The question is at which share of Cl replaced by H the heat capacity at 300 K of KCl (rock salt) reaches 23.67 J/(K·mol of atoms), within 0.20 J/(K·mol of atoms). Calculations with PBEsol in Quantum ESPRESSO are used to answer it. The accessible settings are limited to 0, 25, 50 and 75 %, and the answer is therefore confined to these values.

The first run, at 25 %, gave 24.95 J/(K·mol of atoms). As the value is too high and the direction is not yet known, a second point was calculated at 0 %. The result was 25.51 J/(K·mol of atoms). A linear estimate from the last two results places the target near 82 %. The run at 75 %, the closest setting available, gave 22.03 J/(K·mol of atoms). According to a linear estimate based on the last two runs, the target lies at about 40 %. The nearest possible setting is 50 %, and it gave 23.71 J/(K·mol of atoms). The target is thus met within the tolerance, and the search concludes.